One candidate at a time, the volume per atom of 12 crystals of space group P3m1 is calculated with PBEsol in VASP until one comes to 15.9 Å³ within 0.8 Å³.

Known values of mean atomic mass for all candidates are as follows.

| candidate | mean atomic mass (u) |
|---|---|
| AlIn3As3N | 76 |
| AlIn2As3 | 80 |
| In4SbAs2P | 95 |
| In3TlSb4 | 129 |
| TiPtTe2Se2 | 109 |
| GaAs3N4 | 44 |
| AlGa3As2N2 | 52 |
| Pb6TeS5 | 128 |
| HfV2SiC4 | 45 |
| Mg2AsCl | 40 |
| Zn3CdS4 | 55 |
| Ni2Ir3RuSi3 | 98 |

For crystals of space group P3m1, earlier data link a higher mean atomic mass to a larger volume per atom in most cases, and this steers the selection.

First comes Pb6TeS5. Its volume per atom is 33.2 Å³.

Too high, so the search moves to a lower mean atomic mass and takes AlGa3As2N2, with 52 u. The result is 16.3 Å³.

The result is close enough to the target, and the search among crystals stops here.